Finding a crystal with a set mean nearest-neighbour distance among crystals of space group I-4m2

Which of 13 crystals of space group I-4m2 had a mean nearest-neighbour distance of 1.94 Å, within 0.03 Å? We calculated one candidate after another with PET-MAD-S 1.6 in UPET. Each candidate's mean atomic mass, known beforehand, is listed here.

| candidate | mean atomic mass (u) |
|---|---|
| SiGe4 | 64 |
| Ti4SeC | 47 |
| YGeSbS4 | 59 |
| KGaF4 | 31 |
| LaSiGe | 80 |
| Sc2SnSe4 | 75 |
| HfSi2SnO8 | 40 |
| Mg2Zn2HgSe5 | 77 |
| Zr4CN2 | 58 |
| VWC | 82 |
| Zn3Cd2SeS4 | 63 |
| Al3Sb2P | 59 |
| YSc2InN4 | 44 |

The choice was guided by earlier results for crystals of space group I-4m2: a higher mean atomic mass mostly went with a larger mean nearest-neighbour distance.

1. For the first candidate, YGeSbS4, the mean nearest-neighbour distance came out as 2.72 Å.
2. This was too high, so the next candidate had a lower mean atomic mass: KGaF4, at 31 u. It gave 1.94 Å.

With this result the crystal was identified, and the search was complete.